We look for the pressure that brings the minimum direct gap of AgPN2 (I-42d) to 3.73 eV, to within 0.01 eV, with mBJ calculations run in VASP 6.6.1. Before the property calculations, each structure was relaxed with r2SCAN. Only 0, 4, 8, 12 and 16 GPa are available as settings for the runs.

A first calculation at 0 GPa yields 3.60 eV. With the starting setting at one end of the range giving too low a value, all remaining candidates lie on one side. Running 8 GPa gives 3.73 eV. The result is close enough to 3.73 eV, and the search ends here.